### Searching among crystals of two elements for a chosen density

The question here is which of 9 crystals of two elements has a density of 3.19 g/cm³, to within 0.30 g/cm³. I calculated the density of the candidates one after another with LDA, using the unnamed plane-wave code. The candidates and their known mean atomic masses are shown in the table below.

```
candidate,mean atomic mass (u)
SnC (P3m1),65
WC (WC type),98
MnMo (CsCl type),75
Al3Ag (P-6m2),47
MnNi3 (Cu3Au type),58
RuO2 (Pa-3),44
SiO2 (C222_1),20
SiGe3 (C2/m),61
Te2S (Fmmm),96
```

Within crystals of two elements, earlier calculations show that the density mostly rises together with the mean atomic mass, such that a higher mean atomic mass means a higher density. The search followed this trend.

The search opened with MnNi3, which yielded 9.29 g/cm³. With the result too high, I selected SiO2, which has a lower mean atomic mass of 20 u. It yielded 2.28 g/cm³. This is too low, so I turned to a crystal with a higher mean atomic mass: RuO2, whose mean atomic mass is 44 u. It gave 8.10 g/cm³. After three runs, the search ends without a match. The results so far, together with the rule that guided the search, place the wanted crystal at a mean atomic mass between 20 u and 44 u, yet none of the untried candidates falls in that interval. The closest value I obtained was 2.28 g/cm³, for SiO2.